Finding a target electron affinity among films with (10-10) faces

The goal is an electron affinity of 5.170 eV, within 0.040 eV. The candidates are 12 films with (10-10) faces. We calculate them one after the other with LDA, using Quantum ESPRESSO. Earlier calculations provide one more number per candidate, the mean nearest-neighbour distance. See the table.

```
candidate	crystal structure	film	mean nearest-neighbour distance (Å)
Al4As3P(10-10)	–	14 Å, P at the surface	2.38
Al4SbAs3(10-10)	–	14 Å, Sb at the surface	2.45
Ga3As2P(10-10)	–	10 Å, P at the surface	2.35
GaAs(10-10)	–	10 Å, As at the surface	2.40
NbSiC2(10-10)	P6_3mc	5.5 Å	1.90
GaInO3(10-10)	P6_3/mmc	11.4 Å	1.95
ZnS(10-10)	P6_3mc	4.3 Å	2.16
InN(10-10)	wurtzite	6.1 Å	2.04
Ga3SbAs2(10-10)	–	10 Å, Sb at the surface	2.44
Ga3As2N(10-10)	–	10 Å, N at the surface	2.18
AlAs(10-10)	–	14 Å, As at the surface	2.41
Al4As3N(10-10)	–	14 Å, N at the surface	2.24
```

This rule holds for films with (10-10) faces in earlier results: if the mean nearest-neighbour distance is larger, the electron affinity is mostly smaller. It guides the search. Candidate 1 is Al4As3P(10-10). We get an electron affinity of 4.144 eV. This is too low. So we pick a crystal with a smaller mean nearest-neighbour distance: NbSiC2(10-10), with 1.90 Å. It gives 5.173 eV. This matches the target of 5.170 eV. The search ends here.